Using SIESTA 5.4.2 and PW91, the effective hole mass of 11 crystals of four elements is calculated candidate by candidate until one reaches 0.34 mₑ within 0.06 mₑ. Structural relaxation was not part of these runs: it had been done before with r2SCAN.

The minimum direct gap of each candidate is known from earlier calculations and is listed in the table below.

```
candidate           minimum direct gap (eV)
AlGa3In2N6 (P31m)                      1.35
YSc2Ga2N5 (Imm2)                       1.02
KScZr2O6 (Amm2)                        3.65
LaHfNO2 (Imma)                         2.22
YScInN3 (I4mm)                         0.65
KScTi2O6 (Amm2)                        2.98
Ba2HfTiO6 (P4/mmm)                     2.02
Na2CdSe2O6 (R-3m)                      4.02
KScHf2O6 (Amm2)                        3.61
KScSn2O6 (Amm2)                        1.88
Ba2TiSnO6 (P4/mmm)                     2.10
```

To guide the choice, we use a trend from earlier results for crystals of four elements: those with a larger minimum direct gap mostly have a larger effective hole mass.

A first calculation on KScSn2O6 returns 1.59 mₑ.

To bring the result down, the search picks a crystal with a smaller minimum direct gap: YScInN3 (0.65 eV). It gives 0.36 mₑ.

With this crystal the search ends after two runs.